**A worked search: the substitution energy of indium-doped crystals**

In this example we had 12 indium-doped crystals and wanted to find one with a substitution energy of 4.662 eV, within 0.100 eV. We calculated the substitution energy with PBE in VASP 6.6.1, one candidate at a time.

Before starting, we collected the distance to the site's neighbours of every candidate from earlier calculations, as shown in the following table.

| candidate | crystal structure | defect | mean distance to neighbours (Å) |
|---|---|---|---|
| ZnCd3Te2Se2 | P3m1 | In-doped, cell of 32 atoms | 2.86 |
| GaAlP2 | P-4m2 | In-doped, cell of 32 atoms | 2.53 |
| Si3N4 | I-43d | In-doped, cell of 28 atoms | 2.08 |
| ZnAl4Pd | I222 | In-doped, −1.2% biaxial strain in the (100) plane, cell of 24 atoms | 2.75 |
| ZnPd | P4/mmm | In-doped, cell of 32 atoms | 2.82 |
| MoN | P6_3/mmc | In-doped, cell of 32 atoms | 2.37 |
| BiSbTe3 | – | In-doped, sheet, cell of 20 atoms | 3.07 |
| Ta | bcc | In-doped, cell of 32 atoms | 2.95 |
| Na2ZnGeO4 | C2/m | In-doped, cell of 32 atoms | 2.20 |
| HfSnO4 | Pmn2_1 | In-doped, cell of 24 atoms | 2.17 |
| ScAlO3 | R32 | In-doped, cell of 40 atoms | 2.18 |
| ZnCd2SeS2 | P3m1 | In-doped, cell of 24 atoms | 2.68 |

Among indium-doped crystals, a larger distance to the site's neighbours had mostly gone together with a lower substitution energy in earlier results. This pattern helped us decide which candidate to try. As the first candidate we took In-doped BiSbTe3. The result was 0.055 eV. The result was below the target. We therefore picked In-doped Si3N4, with a smaller distance to the site's neighbours of 2.08 Å, and got 4.721 eV. This was the crystal we had been looking for, so the search stopped here.